We wanted to find the biaxial strain in the (111) plane at which ZnO (zinc blende) had a density of 5.73 g/cm³, give or take 0.01 g/cm³. For that we ran Tersoff in LAMMPS 22 Jul 2025. Only the settings 0, +1.5, +3 and +4.5 % are admissible for the calculations.

Our first try was at +4.5 %, which came out at 5.52 g/cm³. At this point the value was too low. We knew that stretching a crystal usually lowers its density, so we moved to +3 %, which gave 5.56 g/cm³. The last change helped but fell short, so the next run went further, at +1.5 %, and gave 5.64 g/cm³. The linear estimate from the last two runs put the target at about -0.2 %, so we went to 0 %, the nearest available setting. That gave 5.73 g/cm³. That landed within the tolerance, which ended the search.